# On the strain along [010] under uniaxial stress required for a chosen transverse strain in TiMoN (Imma)

We determine the strain along [010] under uniaxial stress at which the transverse strain of TiMoN (Imma) reaches -0.164 % to within 0.030 %, using PBEsol calculations in VASP. The search is restricted to the discrete settings -1, -0.5, +0.5 and +1 %.

At -1 %, the first run returns 0.392 %. The present value is too high. Because a crystal that is stretched in one direction usually shrinks across it, the appropriate next setting is -0.5 %, and this yields 0.165 %. A straight line through the last two runs reaches the target at approximately +0.22 %. The nearest available setting, +0.5 %, gives -0.153 %. This value meets the target within the tolerance, and no further calculations are required.

The runs described above are listed below in the order in which they were carried out.

| strain (%) | transverse strain (%) |
|---|---|
| -1 | 0.392 |
| -0.5 | 0.165 |
| 0.5 | -0.153 |